To find a crystal with an ionisation energy of 3.85 eV within 0.09 eV among 10 films that contain zinc, candidates are calculated one after another with vdW-DF-cx in SIESTA 5.4.2. All structures were first relaxed with PBE and then used for these calculations. The following table collects the band gap of each candidate from earlier calculations.

```
candidate	crystal structure	film	band gap (eV)
MgZn2Te3(11-20)	P3m1	4.4 Å	2.840
Ca2MgZn3Sb4(10-11)	–	14 Å, Mg at the surface	0.559
Ca2Zn3CdSb4(10-11)	–	14 Å, Cd at the surface	0.518
Ca2Zn3SnSb4(10-11)	–	14 Å, Sn at the surface	0.478
ZnSiN2(11-20)	R3m	9.2 Å	1.204
Mg4ZnS5(100)	C2/m	15.9 Å	1.335
Zn2CdHgS4(11-20)	P3m1	4.0 Å	2.505
CaZn2Sb2(10-11)	–	14 Å, Zn at the surface	0.450
ZnBe3Te2S2(11-20)	R3m	9.6 Å	1.828
MgZn4CdO6(010)	Cm	5.0 Å	1.947
```

Within films that contain zinc, those with a larger band gap have mostly shown a higher ionisation energy in earlier results, and the selection follows this rule.

Calculation starts with ZnSiN2(11-20), whose ionisation energy comes out at 5.35 eV. The value is too high, which points to a smaller band gap. The next candidate, CaZn2Sb2(10-11) at 0.450 eV, gives 3.91 eV. This crystal meets the target of 3.85 eV, so the search ends after two runs.